### Which of the crystals that contain aluminium has the wanted Debye temperature

10 crystals that contain aluminium. Looking for a Debye temperature of 261 K (within 10 K). One calculation per candidate, PET-OMAD-S in UPET.

Known from earlier runs: the volume per atom of each candidate. See the table.

```
candidate   structure  volume per atom (Å³)
AlB3P4           P3m1                 13.39
TaAlRu2        P4/mmm                 14.34
AlGa3Ag4S8         C2                 20.88
TiAl            P-3m1                 16.39
YSc2AlN4           Pm                 13.36
Al4Bi2SbAs      P-42m                 28.76
Al8Sb7As         Fmm2                 28.26
Al3GaInSb5         Cm                 30.00
TiAlWC         P6_3mc                 13.15
AlGa3P4         P-4m2                 20.20
```

Among crystals that contain aluminium, earlier results link a larger volume per atom to a lower Debye temperature in most cases. The choice follows this.

First candidate: Al4Bi2SbAs. Debye temperature: 236 K.

Too low a result points to a smaller volume per atom, and AlGa3Ag4S8, at 20.88 Å³, is calculated next, yielding 256 K.

This crystal is the one we wanted. Search done after two runs.